## Tuning the volume per atom of In5As4P (Imm2) by adjusting the biaxial strain in the (100) plane

The question here is at which biaxial strain in the (100) plane the volume per atom of In5As4P (Imm2) reaches 27.745 Å³, within 0.030 Å³. We answer it with GFN1-xTB calculations in tblite. The calculations are restricted to the following settings: 0, +0.75, +1.5 and +2.25 %.

We begin at +1.5 %, which yields 28.164 Å³. With the value too high, the choice of the next setting follows from the fact that stretching a crystal usually gives it more volume. Accordingly, +0.75 % is tried next, and it yields 27.955 Å³.

Based on a linear estimate through the last two runs, the target should lie at about 0.00 %. At 0 %, the nearest available setting, the result is 27.756 Å³. This lies within the tolerance, which completes the search.